Which of the films with (110) faces has the wanted density of states near the Fermi level

The question was which of 12 films with (110) faces had a density of states near the Fermi level of 0.87 states/eV per atom, within 0.04 states/eV per atom. We calculated the density of states near the Fermi level one candidate at a time, with PBE in VASP 6.6.1. We started from earlier results. The table gives the mean nearest-neighbour distance for each candidate.

| candidate | crystal structure | film | mean nearest-neighbour distance (Å) |
|---|---|---|---|
| NaBi(110) | – | 7 Å, Na at the surface | 3.4118 |
| ZnAl3FeNi3(110) | P4mm | 10.3 Å | 2.4630 |
| YAu(110) | CsCl type | 7.6 Å | 3.0390 |
| LiTiO2(110) | P4/mmm | 10.5 Å | 1.9885 |
| LaAlGe(110) | I4_1md | 6.2 Å | 2.6958 |
| TaC(110) | rock salt | 6.3 Å | 2.1286 |
| TiTaSi4(110) | F222 | 4.2 Å | 2.5138 |
| NiAu2Pd(110) | P4/mmm | 6.2 Å | 2.6637 |
| HfGa2Co3(110) | – | 12 Å, Hf at the surface | 2.4751 |
| Li2InTlO2(110) | – | 9 Å, Tl at the surface | 2.1254 |
| TiBeCo2(110) | Heusler | 5.9 Å | 2.3537 |
| CoNi2Cu(110) | P4mm | 3.5 Å | 2.3909 |

Among films with (110) faces, a larger mean nearest-neighbour distance had mostly gone with a higher density of states near the Fermi level in earlier results. We used this to choose.

The first candidate was ZnAl3FeNi3(110). Its density of states near the Fermi level came out as 0.66 states/eV per atom. That was too low. So a crystal with a larger mean nearest-neighbour distance came next: LaAlGe(110), with 2.6958 Å. It gave 0.43 states/eV per atom. The value for LaAlGe(110) went the wrong way. Mean nearest-neighbour distance did not explain everything. We kept searching. As the value is below the target, YAu(110) is chosen next for its larger mean nearest-neighbour distance of 3.0390 Å, and it gives 0.86 states/eV per atom. The crystal matched the target. We stopped here.